This section records a search for the pressure that brings the volume per atom of Ag (R-3m) to 17.3 Å³, with a tolerance of 0.1 Å³. All runs use optB88-vdW in CP2K. Calculations are available only at the following settings: 0, 2, 4 and 8 GPa.

At 0 GPa, the first run yields 18.0 Å³. It is known that pressure lowers the volume per atom. With the current value too high, the next run therefore uses 2 GPa and returns 17.7 Å³.

A straight line through the last two runs reaches the target at about 4.7 GPa. The nearest available setting is 4 GPa, which gives 17.3 Å³. This is within the tolerance, and the search ends after three runs.